# Search among crystals of space group P-4m2 for a target net spin moment per atom

Runs with PBE in FLEUR MaX-R8.1 are used to find a crystal with a net spin moment per atom of 0.714 μB, within 0.050 μB. There are 13 crystals of space group P-4m2 to choose from, and they are calculated one at a time. The table shows the density of states near the Fermi level for each candidate. These values were obtained in earlier calculations.

\begin{tabular}{lr}
\hline
candidate & DOS within 0.2 eV of the Fermi level (states/eV per atom) \\
\hline
MnFeNi3Pt3 & 0.64 \\
V3C2F & 0.85 \\
Cr2HF & 1.14 \\
Fe3Co3Pt2 & 0.97 \\
FeNi3PdPt3 & 0.96 \\
ScTaFe3Pt3 & 0.60 \\
Hf2CoNi3Si4 & 0.57 \\
Li2VTe2 & 0.49 \\
Mn2Co3Ni3 & 1.38 \\
Fe2Co3Pd3 & 0.76 \\
Mn2Co3Pd3 & 1.09 \\
Mn2Co3Pt3 & 1.35 \\
Co4Ni3Mo & 1.08 \\
\hline
\end{tabular}

For crystals of space group P-4m2, earlier results link density of states near the Fermi level and net spin moment per atom. A higher value of one mostly comes with a higher value of the other. The choice of candidates follows this. Candidate 1 is Mn2Co3Pd3, with a net spin moment per atom of 1.631 μB. The result is too high. So the search turns to a lower density of states near the Fermi level. The choice is ScTaFe3Pt3, at 0.60 states/eV per atom. Its result is 0.712 μB. The tolerance is met. The search ends after two runs.